# Finding the share of Tl replaced by Mg at which YTl (CsCl type) reaches a target transverse speed of sound

Which share of Tl replaced by Mg gives YTl (CsCl type) a transverse speed of sound of 1.965 km/s, within 0.050 km/s? Runs with PBEsol in VASP 6.6.1 are carried out until this is settled. Calculations can be carried out only at the following settings: 0, 33.3, 66.7 and 100 %.

The first run, at 66.7 %, gives 2.261 km/s. Too high so far. To find out which way the value moves, we try 100 % and obtain 2.460 km/s. The value has moved the wrong way. Going to the other side, the run at 33.3 % gives 1.981 km/s. Since this is within the tolerance, the search is complete.